### Searching crystals that contain scandium for a target shear modulus

We search 14 crystals that contain scandium for a shear modulus of 80 GPa within 4 GPa, computing one candidate at a time with PET-OMat-S in UPET. The following table shows, for each candidate, the volume per atom that earlier calculations report.

| candidate | volume per atom (Å³) |
|---|---|
| ScMn2S3 (Immm) | 17.3 |
| Sc2AlGaN4 (P-1) | 10.4 |
| ScInN2 (P-6m2) | 14.4 |
| Sc6Al4GaInN12 (P-1) | 10.5 |
| Sc3AlGa2N6 (Cm) | 12.6 |
| Ba2ScTaO6 (P4/mmm) | 14.4 |
| Sc3Al3Ga2Ru (P-62m) | 17.8 |
| ScAl2Ga3N6 (Cm) | 11.8 |
| ScRuBi2O6 (R3) | 13.4 |
| ScAl4Ga3N8 (R-3m) | 9.3 |
| NaSc3HgSb3As (R3m) | 32.1 |
| ScTlS2 (R-3m) | 23.6 |
| ScAlGa3InN6 (R3) | 12.7 |
| Sc3AlC (Pm-3m) | 18.4 |

For crystals that contain scandium, previous calculations show that volume per atom and shear modulus mostly move in opposite directions. A larger volume per atom thus points to a lower shear modulus, and we choose accordingly.

Sc6Al4GaInN12 comes first, with a shear modulus of 122 GPa.

Since the value exceeds the target, ScMn2S3 comes next, with a larger volume per atom of 17.3 Å³. It gives 44 GPa.

That is too low, so the next candidate has a smaller volume per atom: ScAl2Ga3N6, with 11.8 Å³. It gives 89 GPa.

From a linear estimate, the target sits at a volume per atom of about 12.9 Å³. ScAlGa3InN6, with 12.7 Å³, is the nearest candidate left and gives 76 GPa.

The value is close enough to 80 GPa, so this crystal is the answer.